The aim is to find, among 13 crystals of three elements, one with a transverse speed of sound of 5.0 km/s, within 0.1 km/s. Candidates are calculated one by one with PET-OMat-S in UPET 0.3.1.

The mean atomic mass of each candidate is already known and is listed below.

| candidate | structure | mean atomic mass (u) |
|---|---|---|
| LuSc4N5 | I4/m | 42.5 |
| Sc4InN5 | I4/m | 36.5 |
| CsOs2S6 | Fd-3m | 78.4 |
| YPt4B | P6/mmm | 146.7 |
| Zn4Se3S | P3m1 | 66.3 |
| HfTiSi | P-62m | 84.8 |
| Al2CoRu | Heusler | 53.5 |
| Ru2SiGe | P2_1/m | 75.7 |
| Nb6MoN7 | R-3m | 53.7 |
| IrRu3Si4 | Pm | 76.0 |
| CdPb5S6 | C2/m | 111.7 |
| Mo3Si4Ge2 | C2/m | 60.6 |
| AlCoRu | I4mm | 62.3 |

Earlier results for crystals of three elements show that those with a higher mean atomic mass mostly have a lower transverse speed of sound. This guides the choice.

First calculated: AlCoRu, at 3.4 km/s. To bring the value up, Sc4InN5 is taken next, with a lower mean atomic mass of 36.5 u. It gives 5.0 km/s. This is the crystal sought, and the search ends.